Using PET-MAD-S 1.6 in UPET, we look for the pressure that brings the mean nearest-neighbour distance of Sr3Nb2S7 (C2/m) to 2.5833 Å, within 0.0010 Å. We restrict the search to 0, 0.5, 1, 1.5 and 2 GPa, since these are the only settings at which a run is possible.

A first calculation at 0 GPa gives 2.5897 Å. The value so far is too high. Since pressure usually brings the atoms closer together, we move to 0.5 GPa, which gives 2.5835 Å. This is within the tolerance, so the search stops here.